To find which of 12 crystals that contain barium has a formation energy of -2.62 eV/atom within 0.10 eV/atom, candidates are calculated singly with SevenNet-l3i5 in SevenNet 0.13.0.

For each candidate, the mean nearest-neighbour distance is known from earlier calculations:

| candidate | structure | mean nearest-neighbour distance (Å) |
|---|---|---|
| Ba2SrHf3O9 | P4/mmm | 2.26 |
| BaCa4Si3 | P4/mmm | 2.99 |
| Ba2SrTi3O9 | Amm2 | 2.07 |
| BaTiS3 | P3m1 | 2.62 |
| Ba2TaBiO6 | I4/m | 2.21 |
| Ba2YTaO6 | Fm-3m | 2.24 |
| BaSrTaInO6 | F-43m | 2.21 |
| Ba2Si | antifluorite | 3.50 |
| Ba2ZrHfO6 | Fm-3m | 2.28 |
| Ba2ScNbO6 | Fm-3m | 2.23 |
| BaSrHf2S6 | P-6m2 | 2.72 |
| BaCaMn2Bi4 | P4mm | 3.07 |

Earlier results for crystals that contain barium show that those with a larger mean nearest-neighbour distance mostly have a higher formation energy. This trend guided the choice of candidates.

1. For BaTiS3, the first candidate, the formation energy comes out as -1.32 eV/atom.
2. Too high, so the search moves to a smaller mean nearest-neighbour distance. Ba2TaBiO6, with 2.21 Å, gives -2.54 eV/atom.

This crystal meets the target of -2.62 eV/atom, so the search stops here.